Search among crystals that contain arsenic for a crystal with the wanted minimum direct gap

The goal is a minimum direct gap of 0.792 eV, with a tolerance of 0.070 eV. We go through 11 crystals that contain arsenic one at a time and calculate the minimum direct gap with LMBJ in VASP. Before these calculations, we relax all crystal structures with r2SCAN. The mean atomic mass of each candidate is already known and appears in the table below.

```
candidate	structure	mean atomic mass (u)
Ga3Sb2As	Imm2	88
BaHfAs2O8	P-3m1	49
In3As2P	I-4m2	88
GaAlAs2	Pmn2_1	62
In3Sb2As	Imm2	110
AlGa2Sb2As	Imm2	81
Ga3As2P	I-4m2	65
Al3Sb2As	Imm2	67
AlGaInAs3	Imm2	73
Al3As2P	I-4m2	44
AlGa2AsP2	Imm2	51
```

For crystals that contain arsenic, earlier results indicate that the mean atomic mass and the minimum direct gap mostly move in opposite directions. The search therefore picks candidates by their mean atomic mass. The search begins with In3Sb2As. Its minimum direct gap comes out at 0.195 eV. Too low, so we turn to Ga3Sb2As, whose mean atomic mass of 88 u is lower. It gives 0.749 eV. The search therefore ends with this crystal as the one sought.